At which strain along [001] under uniaxial stress does the mean nearest-neighbour distance of Sr2ZrO4 (I4/mmm) come to 2.1502 Å, to within 0.0010 Å? We answer this question with WC calculations in SIESTA 5.4.2. Only the settings -2.4, -1.6, -0.8 and 0 % may be used for runs. Intermediate values are not accessible.

We begin at 0 %, which yields 2.1638 Å. Because stretching a crystal usually moves its atoms apart, a result that is too high tells us on which side of the current setting to look. The next run uses -0.8 % and yields 2.1570 Å. From a linear estimate based on the last two runs, the target should be reached at about -1.60 %. The run at -1.6 %, the nearest possible setting, gives 2.1505 Å. The result is within the tolerance, so the target of 2.1502 Å is met and no further runs are needed.